At what pressure does the band gap of KLiTa2O6 (R32) reach 3.037 eV, to within 0.008 eV? We answer this with calculations using r2SCAN in the unnamed plane-wave code. Only the settings 0, 2, 4 and 8 GPa can be computed. Intermediate values are not available.

We begin at 8 GPa and obtain 3.203 eV. The opening run, at an extreme setting, gave too high a value. That leaves settings on a single side. Next is 4 GPa, with a result of 3.130 eV. From a linear estimate, about -1.1 GPa should hit the target. The closest available setting is 0 GPa, and its result is 3.034 eV. This is within the tolerance, so the search stops here.